Using PET-OMat-S in UPET, I searched for the strain along [110] under uniaxial stress at which AlPtMo6 (Pm-3) has a transverse strain of 0.605 %, to within 0.100 %. The available runs cover -3, -1.5, +1.5 and +3 % and nothing in between.

The run at +1.5 % comes out at -0.490 %. With the value too low, I used what is known from physics: a crystal that is stretched in one direction usually shrinks across it. That pointed me to -3 %, and the run gave 1.096 %.

By a linear estimate from the last two runs, the target lies near -1.6 %. I run the closest available setting, -1.5 %, and get 0.538 %. This lies close enough to the target of 0.605 %, and I stopped after three runs.